### Locating a desired value of elastic constant C11 among crystals that contain indium

Among 9 crystals that contain indium, a crystal with an elastic constant C11 of 90.8 GPa, within 2.0 GPa, was sought by calculating the elastic constant C11 of one candidate after another with PBEsol in the unnamed plane-wave code. The volume per atom of each candidate is known from earlier calculations and is listed in the following table.

| candidate | volume per atom (Å³) |
|---|---|
| KMg2InS4 (I-42m) | 24.57 |
| InAuPdGe (P3m1) | 19.14 |
| Ti2InGe (P6_3/mmc) | 18.84 |
| In6AsPN4 (P3m1) | 18.70 |
| ScAl2InO6 (R3) | 9.98 |
| In7Au4Sb (P-43m) | 23.68 |
| GaIn2As3 (P3m1) | 26.36 |
| Al2GaIn2As5 (R3m) | 24.87 |
| In3AgAs2Se2 (P-4m2) | 27.79 |

Among crystals that contain indium, a larger volume per atom has in earlier results mostly gone with a lower elastic constant C11, which served as a guide in choosing the next candidate. The first candidate is Ti2InGe, whose elastic constant C11 comes out as 131.4 GPa. Since the value exceeds the target, the next candidate is InAuPdGe, whose volume per atom is larger at 19.14 Å³. Its result is 110.0 GPa. Too high a value calls for a larger volume per atom, so In7Au4Sb, with 23.68 Å³, follows and gives 92.9 GPa. According to a linear estimate, the target corresponds to a volume per atom of about 24.24 Å³. The candidate closest to this among those left is KMg2InS4 (24.57 Å³), with a result of 91.9 GPa. This crystal is therefore the one that was sought, and the search ended there.